## Search over volume per atom for a target pressure in As (Pm-3m)

For As (Pm-3m), we searched for the volume per atom at which the pressure equals 3.1 GPa to within 0.9 GPa, using RPBE as implemented in the unnamed plane-wave code. Only the settings 18.376, 19.211, 20.047, 21.717, 22.553 and 23.388 Å³ are accessible in these calculations.

A first run at 18.376 Å³ gives 12.2 GPa. Our value is too high. We know that a smaller volume means a higher pressure, so the next setting to try is 19.211 Å³, and it yields 7.0 GPa.

A straight line through the last two runs reaches the target at about 19.84 Å³. The nearest available setting is 20.047 Å³, which gives 2.9 GPa. That result lies within the tolerance, so the search stops after three runs.